# Which of the crystals of four elements has the wanted refractive index?

Which of 9 crystals of four elements has a refractive index of 2.34, within 0.02? I calculate the refractive index with SG4 in VASP 6.6.1, one candidate at a time. All structures come from an earlier relaxation with r2SCAN.

From earlier calculations I already know the band gap of each candidate:

```json
[
  {"candidate": "Li3TaSe3S", "structure": "R3m", "band gap (eV)": 2.754},
  {"candidate": "Mg3ZnSe2S2", "structure": "C2", "band gap (eV)": 2.454},
  {"candidate": "TiZn2SnO6", "structure": "R3", "band gap (eV)": 2.605},
  {"candidate": "Mg2TiSnO6", "structure": "R3", "band gap (eV)": 3.193},
  {"candidate": "Na3TaSe3S", "structure": "R3m", "band gap (eV)": 2.836},
  {"candidate": "MgZn3Se2S2", "structure": "C2", "band gap (eV)": 1.857},
  {"candidate": "Sr4TiSnO8", "structure": "C2/m", "band gap (eV)": 3.200},
  {"candidate": "HfGeN2O", "structure": "Cc", "band gap (eV)": 3.524},
  {"candidate": "MgZnSeS", "structure": "Cc", "band gap (eV)": 2.184}
]
```

I choose the next candidate using a trend from earlier results: in crystals of four elements, a larger band gap mostly comes with a lower refractive index.

I begin the search with Na3TaSe3S and obtain a refractive index of 1.56. The value falls short of the target, so I move to MgZn3Se2S2, whose band gap of 1.857 eV is smaller. The calculation gives 2.46. A linear estimate based on the last two results points to a band gap of about 1.988 eV. With 2.184 eV, MgZnSeS is the closest candidate left. It gives 2.33. So this is the crystal the search was after, and I stop here.